For Ge6Te5Se (Cm), the biaxial strain in the (001) plane is varied until the density reaches 5.705 g/cm³ within 0.010 g/cm³. Each run is an r2SCAN calculation in VASP 6.6.1. The data set covers -2, -1, 0, +1 and +2 % and no intermediate settings.

The first run, at 0 %, gives 5.846 g/cm³.

It is known that stretching a crystal usually lowers its density. With the current value too high, the next setting is +2 %, and it gives 5.710 g/cm³. That result is close enough to 5.705 g/cm³, and the search stops after two runs.